Task: find the pressure that brings the density of LaNbAlPbO6 (F-43m) to 7.9 g/cm³ (tolerance 0.1 g/cm³). Method: MACE-MPA-0, program: MACE. The calculations are restricted to the settings 0, 5, 10 and 20 GPa.

The first run, at 0 GPa, gives 7.5 g/cm³. The value so far is too low. Since pressure raises the density, the next run uses 5 GPa. It gives 7.7 g/cm³. The linear estimate from the last two runs is about 10.0 GPa. The next run is at the nearest setting, 10 GPa, and gives 7.9 g/cm³. The result lies within the tolerance, and the search stops here, after three runs.